In this exercise, the biaxial strain in the (010) plane is varied until the volume per atom of SnSiO4 (Cmmm) lies within 0.030 Å³ of 10.398 Å³. The volume per atom is calculated with rigid-ion Morse in LAMMPS 22 Jul 2025. You may choose from 0, +1, +2 and +3 %, and no other settings are possible.

Starting at 0 %, the result is 10.081 Å³. So far the result is too low, and it is known that stretching a crystal usually gives it more volume. The search therefore continues with +1 % and obtains 10.248 Å³.

Next, a linear estimate from the last two runs gives about +1.9 %, so the run is made at +2 %. It gives 10.418 Å³. That is close enough to 10.398 Å³ to lie within the tolerance, so the search stops after three runs.